## Search among crystals with the fluorite structure for a given static permittivity

Target: a static permittivity of 33 within 1. Candidates: 9 crystals with the fluorite structure. Calculations: LDA, VASP 6.6.1, one at a time.

Values of band gap from earlier calculations are as follows.

```
candidate,band gap (eV)
MgF2,6.485
CeO2,1.975
ZrO2,3.323
SiO2,1.838
SrF2,6.893
BaCl2,5.289
SnF2,3.063
PbF2,4.208
CdF2,2.988
```

In earlier results for crystals with the fluorite structure, the static permittivity is mostly lower where the band gap is larger. This is used to select among the candidates.

Starting with CdF2, the static permittivity comes out as 7.

Too low. Next candidate, smaller in band gap: CeO2 (1.975 eV), with 27.

The result falls short of the target. Next: SiO2, whose band gap is smaller (1.838 eV). Result: 33.

This meets the target of 33, so the search ends with this crystal.